Ni3Sn4 (C2/m): adjusting strain along [100] under uniaxial stress to reach a required volume per atom

At which strain along [100] under uniaxial stress does the volume per atom of Ni3Sn4 (C2/m) reach 18.08 Å³, within 0.01 Å³? This is answered by calculations with SevenNet-l3i5 in SevenNet. Runs can be carried out at -3.6, -2.4, -1.2 and 0 %, and at no other setting.

Starting at 0 %, the calculation gives 18.23 Å³. So far the value is too high. It is known that stretching a crystal usually gives it more volume. The search therefore moves to −2.4 %, with the result 18.08 Å³. The answer is therefore −2.4 %, which gives 18.08 Å³. The search required two runs.